## Screening crystals that contain niobium by density

We search 14 crystals that contain niobium for a density of 15.290 g/cm³, allowing 0.400 g/cm³. One candidate at a time is calculated with PBE in Quantum ESPRESSO. For all candidates, the mean atomic mass is known in advance:

| candidate | mean atomic mass (u) |
|---|---|
| TaNb2CN2 (P-6m2) | 68 |
| Nb3Al4C6 (R-3m) | 35 |
| NbWMoSi6 (Fmm2) | 60 |
| Nb3Au (Pm-3n) | 119 |
| NbIr3 (Cu3Au type) | 167 |
| Hf2TaNbV8 (R3m) | 87 |
| TiNb2CN2 (I4mm) | 46 |
| TaNbAl6 (Cmmm) | 54 |
| Li2NbF6 (P-31m) | 25 |
| ZrTiNb2O8 (P-42m) | 38 |
| TiNbPb2O6 (P4/mmm) | 65 |
| NbRe (Cmmm) | 140 |
| NbW2 (CdI2 type) | 154 |
| Zr2Ti4NbN7 (R-3m) | 40 |

For crystals that contain niobium, earlier results link mean atomic mass and density: where the mean atomic mass is higher, the density is mostly higher. This trend guides the choice.

1. Starting with Hf2TaNbV8, the density comes out as 9.122 g/cm³.
2. The value falls short of the target. A crystal with a higher mean atomic mass is next, NbW2 with 154 u, and it gives 15.320 g/cm³.

Its value matches the target of 15.290 g/cm³ within the tolerance, so this is the crystal we were looking for.